### Locating the strain along [010] under uniaxial stress at which NiAs2 (Pnnm) attains a given volume per atom

The aim here is to find the strain along [010] under uniaxial stress for which NiAs2 (Pnnm) has a volume per atom of 16.19 Å³, within 0.01 Å³, using PBEsol calculations in VASP. Runs are limited to 0, +1.2, +2.4 and +3.6 %, and no intermediate settings are available.

At +1.2 %, the starting point, the result is 16.09 Å³.

So far the value is too low. It is known that stretching a crystal usually gives it more volume. The search therefore moves to +2.4 %, which gives 16.19 Å³. This agrees with the target of 16.19 Å³ within the tolerance, and the search ends after two runs.